This search goes through 9 crystals that contain oxygen looking for a density of 8.85 g/cm³ within 0.20 g/cm³. The density of each candidate comes from a separate PBE calculation in Quantum ESPRESSO.

Each candidate's mean atomic mass is available from the outset and is listed below.

| candidate | structure | mean atomic mass (u) |
|---|---|---|
| CuBiO3 | R-3c | 64.1 |
| SiPb3O | Pm-3m | 133.1 |
| Mg2HfSn2O8 | C2/m | 45.6 |
| LuNbO4 | P-4m2 | 55.3 |
| HfTiO4 | Pmn2_1 | 48.4 |
| TiIr2WO8 | Pm | 62.0 |
| Zr2CO | R-3m | 52.6 |
| HfTi3O8 | I-42m | 37.5 |
| Mg2CuGeO4 | Cm | 31.1 |

In earlier results for crystals that contain oxygen, the density was mostly higher where the mean atomic mass was higher. We use that to pick the next candidate.

The first candidate is LuNbO4, and its density comes out at 8.17 g/cm³. The result is below the target. Next is CuBiO3, whose mean atomic mass is higher at 64.1 u, and it comes out at 7.78 g/cm³. The result for CuBiO3 moved away from the target, against the rule of thumb, so mean atomic mass is clearly not the only thing that matters. Since we fell short, the next choice is SiPb3O, with a higher mean atomic mass of 133.1 u. Its result is 8.86 g/cm³. That matches 8.85 g/cm³ within the tolerance, so this crystal is the one, found after three runs.